We ask at which strain along [0001] under uniaxial stress the density of VMoN2 (P-3m1) reaches 7.74 g/cm³, within 0.01 g/cm³. We answer this with r2SCAN calculations in VASP 6.6.1. Calculations are available only at 0, +1, +2 and +3 %.

We begin with 0 %, which gives 7.79 g/cm³. The current result is too high. It is known that stretching a crystal usually lowers its density. This points to +2 %, which yields 7.71 g/cm³. A linear estimate places the target near +1.2 %. The closest available setting is +1 %. The run gives 7.76 g/cm³. The target of 7.74 g/cm³ lies between the results for +1 % and +2 %. These are neighbouring settings. Neither result lies within the tolerance. The closest is +1 %, with 7.76 g/cm³. Linear interpolation reaches the target at about +1.4 %.